### Search among crystals of three elements for a crystal with a set shear modulus

It is to be found which of 17 crystals of three elements reaches a shear modulus of 28.56 GPa to within 2.00 GPa. For this, r2SCAN calculations in GPAW are run on one candidate at a time. Earlier calculations provide the formation energy of every candidate, as shown below.

```
candidate,structure,formation energy (eV/atom)
Ca3SiS,Imma,-1.15
Al3GaSb4,P-43m,-0.27
NaLi2As,Heusler,-0.71
NaAlTe2,I-42d,-0.84
CsLiCl2,P4/nmm,-2.17
InAlSb2,P3m1,-0.24
CaMgGe,half-Heusler,-0.57
MnCo2Si,Heusler,-0.49
Ca3SnSe4,Pm-3m,-1.84
Cs2IBr,P4/mmm,-2.00
Al3AsP2,Imm2,-0.71
Cd3Se2S,I-4m2,-0.77
In2AsP,P4/mmm,-0.12
TlPbI3,cubic perovskite,-0.75
KSnAs,P6_3mc,-0.50
ZnCdSe2,P-4m2,-0.79
CsCdBr3,cubic perovskite,-1.59
```

In choosing candidates, use is made of earlier results for crystals of three elements, in which a higher shear modulus was mostly found where the formation energy was higher.

A first calculation was made for CaMgGe, giving 31.62 GPa. That is too high, so the next candidate should have a lower formation energy: NaLi2As, with a formation energy of -0.71 eV/atom. It gives 27.72 GPa. With this result, the crystal sought is identified, and the search is stopped.